Among 12 crystals that contain lead, we look for a minimum direct gap of 5.15 eV, within 0.20 eV. Calculations with PBE0@PBE in GPAW handle one candidate at a time. The crystal structures were relaxed beforehand with PBE. The mean atomic mass of each candidate is known in advance, as the table shows:

\begin{tabular}{lrr}
\hline
candidate & structure & mean atomic mass (u) \\
\hline
Na2Pb2I3Cl3 & P-4m2 & 95 \\
CsPbI3 & P4/mbm & 144 \\
ZnPbSe2 & P3m1 & 108 \\
HfSnPb2O6 & R3m & 81 \\
SrPbF4 & R-3m & 62 \\
CaZr2PbO6 & P4/mmm & 53 \\
CaPt3PbO8 & R3m & 74 \\
Sr3PbF8 & Pm-3m & 52 \\
Si5PbN8 & Pm & 33 \\
Si2Ge3PbN8 & Pm & 42 \\
Pb6S5O & C2/m & 118 \\
GePbI4 & C2/m & 131 \\
\hline
\end{tabular}

The choice of candidates draws on a trend seen in crystals that contain lead. There, a higher mean atomic mass mostly goes with a smaller minimum direct gap.

The first candidate is GePbI4. Its minimum direct gap comes out at 2.93 eV. The result falls short. We turn to a crystal with a lower mean atomic mass: Na2Pb2I3Cl3, at 95 u. Its result is 3.63 eV. This is below the target. A candidate with a lower mean atomic mass should help, and SrPbF4 has one, at 62 u. Its result is 7.11 eV. Following a straight line through the last two points leads to a mean atomic mass of about 81 u. Among the remaining crystals, HfSnPb2O6 is closest, at 81 u. It yields 5.27 eV. The result falls within the tolerance. This is the crystal the search set out to find.